## Finding the right biaxial strain in the (0001) plane for a target volume per atom of ScGaIn2N4 (P3m1)

We want to find the biaxial strain in the (0001) plane at which ScGaIn2N4 (P3m1) has a volume per atom of 14.692 Å³, to within 0.030 Å³. The calculations use CHGNet 0.3.0 in the chgnet package. Only the settings -2.4, -1.2, 0, +1.2 and +2.4 % can actually be computed here.

A first run at −2.4 % comes out at 14.304 Å³.

We are too low at the moment. Recall that stretching a crystal usually gives it more volume. Following that, we try −1.2 % next, which gives 14.500 Å³.

A linear estimate from the last two points puts the target near 0.0 %, so we run at 0 %, the closest setting, and get 14.676 Å³.

This lands close enough to 14.692 Å³, and we stop.